Screening crystals of space group I4_1md for a target band gap

Problem: which of 8 crystals of space group I4_1md has a band gap of 1.5 eV, to within 0.1 eV? We calculate the band gap with AM05 in VASP, one candidate at a time. We did not relax the structures again, since they had already been relaxed with PBEsol. As a guide we use the mean atomic mass, known for all candidates and listed below.

```
candidate  mean atomic mass (u)
SnSiO4                     35.1
WSiO4                      46.0
PdF4                       36.5
WMoSi2Ge2                  80.2
NbAs                       83.9
VSiO4                      23.8
SiGeO4                     27.5
TiSiO4                     23.3
```

Earlier results for crystals of space group I4_1md show that those with a higher mean atomic mass mostly have a smaller band gap. We use this to decide which candidate to try next.

Our first candidate, PdF4, gives 0.7 eV. The result is below target, so VSiO4, with a lower mean atomic mass of 23.8 u, is next. It gives 0.2 eV. The value for VSiO4 departs from the target, contrary to the guide. The mean atomic mass is evidently not the only thing that matters, so we keep searching. With the value too low, the next choice is TiSiO4, which has a lower mean atomic mass of 23.3 u and gives 1.5 eV. This is the crystal that meets the target of 1.5 eV, so the search is complete.